The task is to identify, among 12 crystals of space group P3m1, a crystal whose density equals 12.35 g/cm³ within 0.40 g/cm³. Calculations are performed with MACE-MPA-0 in MACE for one candidate at a time.

To guide the search, we use the mean atomic mass, which is known for each candidate and is shown below.

| candidate | mean atomic mass (u) |
|---|---|
| HfVAlC | 67 |
| Ag2Au7Sn3 | 163 |
| Co3NiSiPb | 78 |
| YScInN3 | 48 |
| Ga3SbAsP | 73 |
| In2AgAu | 134 |
| SiGe2 | 58 |
| TaCrWC | 107 |
| Ir3Ru7 | 128 |
| SrAl2InAs | 66 |
| HfRuN | 98 |
| AlIn3P4 | 62 |

Earlier results for crystals of space group P3m1 show that those with a higher mean atomic mass mostly also have a higher density, and this guides the choice of the next candidate.

The calculation for YScInN3, the first candidate, yields 6.14 g/cm³.

Since the result lies below the target, we turn to a crystal with a higher mean atomic mass, namely HfRuN at 98 u. It gives 12.24 g/cm³.

That agrees with the target of 12.35 g/cm³ closely enough, so this is the crystal in question, and the search stops.